Question: which of the 10 films that contain gallium has an ionisation energy of 5.60 eV, within 0.05 eV? I calculate the ionisation energy with r2SCAN in GPAW, one candidate at a time. The structures were relaxed beforehand with PBEsol, not with the method used here. Earlier calculations give the following band gap for the candidates:

```
candidate         crystal structure                    film  band gap (eV)
Ga2InAs2P(11-20)               P3m1                   4.0 Å           2.00
GaInTe2(11-20)                 R-3m                   4.2 Å           0.60
GaN(001)                          –  8 Å, Ga at the surface           0.76
AlGaSbP(11-20)                 P3m1                   4.1 Å           1.84
GaInBP3(11-20)                 P3m1                   7.5 Å           1.10
Ga2O3(0001)                    R-3c                   9.0 Å           3.64
GaP(110)                zinc blende                  15.4 Å           1.37
Ga5SbAs4(010)                  Imm2                  10.2 Å           0.61
GaInAsN(11-20)                 P3m1                   7.5 Å           0.88
AgGaS2(110)                   I-42d                  10.0 Å           2.10
```

Among films that contain gallium, a larger band gap has mostly gone with a higher ionisation energy in earlier results, so I let the band gap guide my choice.

I begin with Ga2O3(0001) and get 7.30 eV.

The result is too high. Next is GaP(110), with a band gap of 1.37 eV, which is smaller. It gives 5.58 eV.

This crystal meets the target of 5.60 eV, and the search is over.